Among 14 crystals that contain iodine, the aim is to find one whose formation energy equals -0.501 eV/atom to within 0.080 eV/atom. Candidates are calculated one after another with PBE in GPAW.

The following table reports the mean nearest-neighbour distance of each candidate from earlier calculations.

```json
[
  {"candidate": "Na5ICl4", "structure": "P4/mmm", "mean nearest-neighbour distance (Å)": 2.9483},
  {"candidate": "CsSrI3", "structure": "P1", "mean nearest-neighbour distance (Å)": 3.4103},
  {"candidate": "Fe2PI", "structure": "P-6m2", "mean nearest-neighbour distance (Å)": 2.4256},
  {"candidate": "GaCuBiI", "structure": "P6_3mc", "mean nearest-neighbour distance (Å)": 2.6063},
  {"candidate": "LiCrAsI", "structure": "P3m1", "mean nearest-neighbour distance (Å)": 2.6774},
  {"candidate": "NaAlAsI", "structure": "Fmmm", "mean nearest-neighbour distance (Å)": 2.7754},
  {"candidate": "RbGeIBr2", "structure": "P4/mmm", "mean nearest-neighbour distance (Å)": 3.0515},
  {"candidate": "K2ReI3Cl3", "structure": "Fmm2", "mean nearest-neighbour distance (Å)": 2.8037},
  {"candidate": "CsRbK2I2Br2", "structure": "I-4m2", "mean nearest-neighbour distance (Å)": 3.4909},
  {"candidate": "CaCdAsI", "structure": "Pmm2", "mean nearest-neighbour distance (Å)": 2.7798},
  {"candidate": "Cu2HgI4", "structure": "I-42m", "mean nearest-neighbour distance (Å)": 2.6836},
  {"candidate": "Rb2PtI6", "structure": "Fm-3m", "mean nearest-neighbour distance (Å)": 3.0201},
  {"candidate": "Ba2SI2", "structure": "Ibam", "mean nearest-neighbour distance (Å)": 3.2054},
  {"candidate": "CuAuI2", "structure": "P3m1", "mean nearest-neighbour distance (Å)": 2.6816}
]
```

For crystals that contain iodine, earlier results indicate that the mean nearest-neighbour distance and the formation energy mostly move in opposite directions: a larger mean nearest-neighbour distance tends to accompany a smaller value of formation energy. The choice of candidates follows this.

1. For Ba2SI2, the first candidate, the calculation gives -1.955 eV/atom.
2. Because the result is too low, LiCrAsI is calculated next. Its mean nearest-neighbour distance of 2.6774 Å is smaller, and it yields -0.428 eV/atom.

The crystal therefore meets the requirement, and no further candidate is examined.